This search looks for the strain along [0001] under uniaxial stress that brings the volume per atom of Li3Zr2Ir3B (R3m) to 13.615 Å³ within 0.007 Å³. All runs use PBEsol in VASP. The available settings were limited to -2.25, -1.5, -0.75 and 0 %.

With the setting at -0.75 %, the first result is 13.708 Å³. With the value too high, the choice of the next setting follows from the fact that stretching a crystal usually gives it more volume. It is -2.25 %, with a result of 13.616 Å³. That result lies close enough to 13.615 Å³, so no further run is needed.